This search identifies, among 9 crystals that contain oxygen, a crystal whose minimum direct gap equals 4.041 eV within 0.100 eV, calculating one candidate at a time (r2SCAN, VASP). Previously calculated formation energies of the candidates are given below.

| candidate | formation energy (eV/atom) |
|---|---|
| KBaGeO3F (P-6m2) | −2.3608 |
| WMoO6 (Fm-3m) | −2.1400 |
| LaYMgO4 (I4mm) | −3.4778 |
| NaSn2BiO6 (P4/mmm) | −1.6240 |
| LuHfAlO5 (Amm2) | −3.5612 |
| HfSnPb2O6 (I4mm) | −2.2400 |
| KLaZr2O6 (Amm2) | −3.5403 |
| LaAgSeO (P3m1) | −1.8656 |
| MgSc2SnO6 (Imm2) | −2.9280 |

Among crystals that contain oxygen, a higher formation energy has mostly gone with a smaller minimum direct gap in earlier results, and this guides the search.

LaYMgO4 is tried first, with a minimum direct gap of 3.325 eV. This is too low, so a crystal with a lower formation energy follows: LuHfAlO5 (−3.5612 eV/atom), giving 4.106 eV. This crystal is the one sought, and the search ends.